This search looks for the strain along [11-20] under uniaxial stress that brings the volume per atom of AlGa5N6 (P31m) to 11.51 Å³ within 0.01 Å³, using VASP with PBE. Only the following settings are available for runs: -2, -1, 0, +1 and +2 %.

Our first setting is -2 %, which gives 11.45 Å³. We know that stretching a crystal usually gives it more volume. With the current value too low, the workflow steps to 0 % and obtains 11.57 Å³. A straight line through the last two runs reaches the target at about -1.0 %. The nearest available setting is -1 %, which gives 11.51 Å³. Since the value is within the tolerance, the workflow stops at this point.